A prescribed effective hole mass for WMo3Se4S4 (Pm) and the biaxial strain in the (001) plane required to reach it

For WMo3Se4S4 (Pm), the biaxial strain in the (001) plane is sought at which the effective hole mass amounts to 0.92 mₑ, with a tolerance of 0.01 mₑ. Calculations with PBE+D3(BJ) in VASP serve to find it. The settings open to calculation are restricted to -3, -2, -1 and 0 %.

At 0 %, the first run yields 0.83 mₑ. The first run was made at the outermost setting available, and the value it gave lies below the target. Only settings on one side therefore remain, and the next run is made at −1 %, which gives 0.92 mₑ. This is within the tolerance, and the search ends.